Change in volume per atom across point defects in crystals that contain platinum: search for a target value

Among 9 point defects in crystals that contain platinum, I searched for one whose change in volume per atom is 2.139 % to within 0.100 %. Each candidate was calculated separately with r2SCAN+D3(BJ) in VASP 6.6.1.

The distance to the site's neighbours of each candidate is known from earlier calculations and is listed below.

```
candidate,crystal structure,defect,mean distance to neighbours (Å)
TiPtS4,P-3m1,"N-doped, cell of 24 atoms",1.9425
Pt3Se5S,Cm,"As-doped, cell of 27 atoms",2.5067
PtSeS,P-3m1,"In-doped, cell of 24 atoms",2.6312
ZrPt2Se6,P-3m1,"As-doped, cell of 36 atoms",2.5114
PtSnSe2S2,P3m1,16.7% Bi,2.7619
ZrPtTeSe3,P3m1,"Sb-doped, cell of 24 atoms",2.6330
Pt4Se5S3,P3m1,"Cl-doped, cell of 36 atoms",2.5744
Pt3Te2Se2S2,P3m1,"N-doped, cell of 36 atoms",2.2180
ZrTiPt2Te8,P2/m,6.25% Bi,2.7732
```

Among point defects in crystals that contain platinum, earlier results indicate that a larger distance to the site's neighbours usually comes with a larger change in volume per atom. This tells me which candidate to try.

I began with As-doped ZrPt2Se6, whose change in volume per atom I calculated as -1.077 %. To bring the value up, I picked PtSnSe2S2 with 16.7% Bi, with a larger distance to the site's neighbours (2.7619 Å), and got 2.141 %. With this result inside the tolerance, I have found the crystal, after two runs.